## Finding the biaxial strain in the (0001) plane that gives PtSn3Se8 (P-3m1) its target strain normal to the plane

At which biaxial strain in the (0001) plane does the strain normal to the plane of PtSn3Se8 (P-3m1) hit 1.2 %, within 0.3 %? We find out by running rev-vdW-DF2 calculations in VASP 6.6.1. For this study, runs are limited to -2, -1, +1 and +2 %, with nothing in between.

Starting point: −2 %, which gives 2.7 %.

So far the result is too high. We know that a crystal that is stretched in a plane usually gets thinner across it, so that points to +1 % as the next setting. It gives −1.4 %.

From the last two runs, a linear estimate lands at about −0.9 %. The closest setting we can use is −1 %. Result: 1.4 %.

That is inside the tolerance, so the search stops here after three runs.